We want the mean nearest-neighbour distance of LuNi2B2C (I4/mmm) at 1.838 Å, within 0.001 Å, and need the biaxial strain in the (110) plane that gets us there. Method: PET-OMAD-S, program: UPET. The available settings are limited to 0, +1.2, +2.4 and +3.6 %, and the answer must be sought among these.

At 0 % the first run comes out at 1.832 Å. The value so far is too low. Since stretching a crystal usually moves its atoms apart, the next run uses +2.4 %, which gives 1.846 Å. From a straight line through the two latest results, the target should be near +1.0 %. At +1.2 %, the closest option, the result is 1.838 Å. That matches 1.838 Å within the tolerance. Search finished.